Using PET-OMat-S+D3(BJ) in UPET, calculate the maximum zone-centre phonon frequency without LO shift of 11 crystals of space group R3m one by one until one comes to 149.19 cm⁻¹ within 10.00 cm⁻¹. The candidates and their mean nearest-neighbour distances, known from earlier runs:

```
candidate   mean nearest-neighbour distance (Å)
InBSbP                                     2.18
In7Sb3As4                                  2.69
ZrHfNi2Sn2                                 2.61
GeSnAs2                                    2.60
LiYNCl                                     2.37
Al7Sb3As4                                  2.51
LuAgTeSe                                   2.86
GaInSe3                                    2.52
LiAgCl2                                    2.38
BiSbTe2Se                                  3.02
Ga7Sb3As4                                  2.51
```

Earlier results for crystals of space group R3m show that those with a larger mean nearest-neighbour distance mostly have a lower maximum zone-centre phonon frequency without LO shift. Used this to choose the next candidate.

Started with Al7Sb3As4. Its maximum zone-centre phonon frequency without LO shift comes out at 376.04 cm⁻¹. The value is too high, so the next pick has a larger mean nearest-neighbour distance. LuAgTeSe, with 2.86 Å, gives 152.20 cm⁻¹. This crystal meets the target of 149.19 cm⁻¹. Search ended after two runs.